We looked for an effective electron mass of 0.282 mₑ, within 0.007 mₑ, among 14 crystals that contain cadmium. One candidate at a time was calculated with r2SCAN in GPAW.

The band gap of each candidate is known from earlier calculations and is listed below.

| candidate | structure | band gap (eV) |
|---|---|---|
| InCdS2Cl | P2/m | 1.086 |
| MgCd2Se2S | P3m1 | 0.737 |
| Mg2Zn3Cd3O8 | Pm | 0.969 |
| AlGa3Cd2S8 | C2 | 2.869 |
| Mg2Cd2HgSe5 | C2 | 1.499 |
| Mg2Zn3Cd2HgTe8 | Cm | 1.410 |
| CdPbTeS | R3m | 0.498 |
| CdAg2HgAs2S6 | P1 | 1.666 |
| Al2CdS4 | I-4 | 3.366 |
| Cd5PbSe4S2 | Cm | 1.095 |
| Cd4Te3S | Cm | 0.813 |
| Mg3ZnBe2Cd2S8 | P2 | 3.188 |
| Cd7HgSe8 | P3m1 | 0.672 |
| BeCdSeS | P3m1 | 1.562 |

Earlier results for crystals that contain cadmium show that those with a larger band gap mostly have a larger effective electron mass. This trend guides the choice of candidates.

The first candidate was AlGa3Cd2S8, with an effective electron mass of 0.245 mₑ. The value was too low. The next candidate, Mg3ZnBe2Cd2S8, has a larger band gap of 3.188 eV, and it gave 0.256 mₑ. The last result fell short of the target. We therefore moved to a larger band gap and calculated Al2CdS4 (3.366 eV), obtaining 0.286 mₑ. It is therefore the crystal that was looked for. The search required three runs.